For Li2O (antifluorite), the pressure is sought at which the lattice parameter a equals 4.5863 Å to within 0.0050 Å. The calculations employ SevenNet-0 and were run in SevenNet. Runs are possible at 0, 1.5, 3, 4.5 and 6 GPa and at no other settings.

The initial run was made at 0 GPa and produced 4.6591 Å. The value obtained so far is too high. Since pressure usually shortens the lattice parameters, the next run was made at 3 GPa, which gives 4.5975 Å. The last step went in the right direction but not far enough, so the next run was made further on, at 4.5 GPa. It gave 4.5718 Å. No setting meets the tolerance. The neighbouring settings 3 GPa and 4.5 GPa give results on either side of the target of 4.5863 Å, but neither lies close enough to it. The closer of the two is 3 GPa, at 4.5975 Å. Linear interpolation between the two results places the target at approximately 3.7 GPa.

For reference, all runs reported so far are summarised in the table below, in order of execution.

```
pressure (GPa)   a (Å)
0               4.6591
3               4.5975
4.5             4.5718
```